Calculations with PET-OMat-S in UPET are used to answer one question: at which pressure does InTe (rock salt) reach a lattice parameter a of 6.2683 Å, within 0.0050 Å? The available settings are limited to 0, 0.5, 1 and 2 GPa. Other settings cannot be computed.

Our first run is at 2 GPa. It yields 6.1978 Å. Here the result is too low. Since pressure usually shortens the lattice parameters, we can tell where to look rather than guess. The next run uses 1 GPa, and it yields 6.2504 Å. Following the straight line through the last two runs leads to about 0.66 GPa. So the next run is at 0.5 GPa, which yields 6.2717 Å. We are now within the tolerance, and the search is complete.